### Finding the pressure that gives HfTiS4 (P-4m2) a target volume per atom

The aim is to find the pressure at which HfTiS4 (P-4m2) has a volume per atom of 18.497 Å³, to within 0.100 Å³. Calculations use PBE in CP2K 2026.2. The available settings are 0, 4, 8, 12 and 16 GPa. No other settings can be run.

A first calculation at 0 GPa yields 19.321 Å³. So far the value is too high. We know that pressure lowers the volume per atom. The search therefore moves to 8 GPa and obtains 17.947 Å³. A straight line through the last two runs reaches the target at about 4.8 GPa. The nearest available setting is 4 GPa. It gives 18.560 Å³. This value is within the tolerance of the target. The search took three runs in total.